At which share of Hf replaced by Zr does the density of HfNiSn (half-Heusler) come to 9.4 g/cm³, within 0.1 g/cm³? Calculations with PBEsol in VASP answer this. Runs are available only at the following settings: 0, 25, 50, 75 and 100 %.

Starting at 75 %, the calculation gives 8.7 g/cm³.
Since the result lies below the target and one run says nothing about the trend, a second run is made at 100 %. It yields 8.0 g/cm³.
Drawing a straight line through the last two results puts the target near 50 %. The closest setting on offer is 50 %, and it gives 9.4 g/cm³.
That is within the tolerance of the target, so the search ends after three runs in total.

All runs from this section are collected below, in the order in which they were made.

| share replaced (%) | density (g/cm³) |
|---|---|
| 75 | 8.7 |
| 100 | 8.0 |
| 50 | 9.4 |